**Search over strain along [001] under uniaxial stress for the wanted phonon-limited hole mobility at 300 K of BP (zinc blende)**

The question for BP (zinc blende) is at which strain along [001] under uniaxial stress its phonon-limited hole mobility at 300 K reaches 1466 cm²/(V s), within 50 cm²/(V s). We are answering it with PBEsol calculations in Quantum ESPRESSO. Mobilities combine HSE06 bands (VASP) with GGA electron–phonon couplings (Quantum ESPRESSO). We can carry out the calculations at 0, +0.8, +1.6 and +2.4 %, and at no other settings.

We started at 0 % and got 1025 cm²/(V s). A value that is too low from the very end of the range narrows things down to one side. Our next run therefore used +1.6 %, and it returned 1891 cm²/(V s). From the last two points, a straight line hits the target at roughly +0.81 %. The closest setting on offer is +0.8 %, with a result of 1460 cm²/(V s). That result falls inside the tolerance, which completes the search.